Question: which of 15 crystals that contain zinc has a minimum direct gap of 1.6 eV, within 0.1 eV? The minimum direct gap is calculated with LDA in VASP, one candidate at a time.

The candidates and their mean nearest-neighbour distance, taken from earlier calculations:

| candidate | mean nearest-neighbour distance (Å) |
|---|---|
| MgZnSe2 (R3m) | 2.45 |
| ZnS (zinc blende) | 2.30 |
| Mg2ZnCdO4 (P3m1) | 1.97 |
| ZnCd3Te4 (Cm) | 2.69 |
| Mg3ZnO4 (R-3m) | 2.08 |
| MgZnF4 (Cmmm) | 1.96 |
| Zn4CdTe5 (I-4m2) | 2.62 |
| MgZn4CdS6 (R3m) | 2.32 |
| Zn6Te3SeS2 (Cm) | 2.40 |
| LiZnAs (half-Heusler) | 2.52 |
| ZnHgS2 (R3m) | 2.35 |
| Mg5ZnS6 (R3) | 2.37 |
| MgZnCdHg3Te6 (P1) | 2.70 |
| MgZn3Be2Se6 (P31m) | 2.31 |
| ZnCd6S7 (I-4m2) | 2.46 |

Earlier results for crystals that contain zinc show that those with a larger mean nearest-neighbour distance mostly have a smaller minimum direct gap. This guides the choice of candidates.

The first candidate is MgZn3Be2Se6. Its minimum direct gap comes out as 2.1 eV. Too high. Moving to a larger mean nearest-neighbour distance, Zn6Te3SeS2 (2.40 Å) is calculated next and gives 1.0 eV. By a linear estimate, the target corresponds to a mean nearest-neighbour distance of roughly 2.35 Å. Of those left, ZnHgS2, at 2.35 Å, is the closest and yields 0.3 eV. Contrary to the rule, ZnHgS2 lies further from the target than the previous candidate, so the mean nearest-neighbour distance does not determine the result alone. Since the result falls short of the target, the search turns to MgZn4CdS6, whose mean nearest-neighbour distance is smaller, at 2.32 Å. Its result is 1.6 eV. This is within the tolerance of the target, so this crystal is the one sought.